In search of the right biaxial strain in the (0001) plane: the density of ZnSiN2 (R3m)

At which biaxial strain in the (0001) plane does the density of ZnSiN2 (R3m) reach 4.94 g/cm³, within 0.02 g/cm³? Calculations with PBEsol in GPAW 26.7.0 are used to answer this question. Within this study, a crystal can be computed at -4.5, -3, -1.5 and 0 % only.

A first calculation at 0 % yields 4.82 g/cm³. It is well established that stretching a crystal usually lowers its density. As the current result was too low, the setting -3 % was the sensible next choice, and it returned 5.04 g/cm³. On a linear estimate from the last two runs, the target lies near -1.6 %. The nearest setting on offer is -1.5 %, with a result of 4.93 g/cm³. The value is acceptably close to 4.94 g/cm³, and no further runs are required.